**Search for the pressure that gives Sc2ZrPbO6 (R32) the wanted mean nearest-neighbour distance**

Calculations with PBEsol (VASP 6.6.1) were used to establish which pressure brings the mean nearest-neighbour distance of Sc2ZrPbO6 (R32) to 2.029 Å, with a tolerance of 0.001 Å. At 0, 4, 8, 12 and 16 GPa, and at no other setting, runs could be performed.

The first run, at 0 GPa, gives 2.051 Å. Because pressure usually brings the atoms closer together, a result that is too high points to 4 GPa as the next setting. That run gives 2.043 Å. The linear estimate based on the last two runs is about 11.0 GPa. Running at the nearest available setting, 12 GPa, yields 2.028 Å. With this value inside the tolerance, the search is complete.